# Searching crystals of space group Pm for a desired minimum direct gap

Among 14 crystals of space group Pm, we look for one with a minimum direct gap of 1.84 eV, within 0.08 eV, calculating the minimum direct gap with mBJ in VASP for one candidate at a time. All structures were taken from an earlier relaxation with PBE.

The table below gives the mean atomic mass of each candidate, which is known beforehand.

| candidate | mean atomic mass (u) |
|---|---|
| MgZn2CdSe4 | 72.92 |
| Cs3KAg2Sb2 | 112.14 |
| AlGa2InAs4 | 72.62 |
| CdSnO2 | 65.78 |
| ScGa3In4N8 | 51.59 |
| YGa2BN4 | 36.90 |
| ScAlGa2N4 | 33.43 |
| Al2InBN4 | 29.45 |
| AlIn5P6 | 65.58 |
| MgZn2CdO4 | 41.43 |
| ZnBeCd2Se4 | 76.89 |
| Al3BAs4 | 48.93 |
| Cs3KAg2Bi2 | 133.94 |
| YAlGa2N4 | 38.92 |

For crystals of space group Pm, earlier results indicate that the minimum direct gap is mostly smaller where the mean atomic mass is higher. We rely on this when choosing candidates.

For YAlGa2N4, the first candidate, we obtain 3.00 eV.

Since the value is too high, the next candidate should have a higher mean atomic mass. We chose ZnBeCd2Se4, with 76.89 u, and found 2.18 eV.

The value lies above the target, so we move to Cs3KAg2Sb2, whose higher mean atomic mass of 112.14 u should help. It gives 1.79 eV.

This meets the target of 1.84 eV within the tolerance, so the search ends with this crystal.